The density of Si3Ge4Sn (Amm2) as a function of biaxial strain in the (010) plane, with a search for a target value

For Si3Ge4Sn (Amm2), I want the biaxial strain in the (010) plane that puts the density at 4.422 g/cm³, within 0.010 g/cm³. The runs use PBE in GPAW 26.7.0. My calculations cover -3, -2, -1 and 0 % and nothing else.

At 0 %, the first result is 4.288 g/cm³.
So far the result is too low, and stretching a crystal usually lowers its density. I therefore tried -2 % next and got 4.416 g/cm³.
This result is within the tolerance, which ends the search after two runs.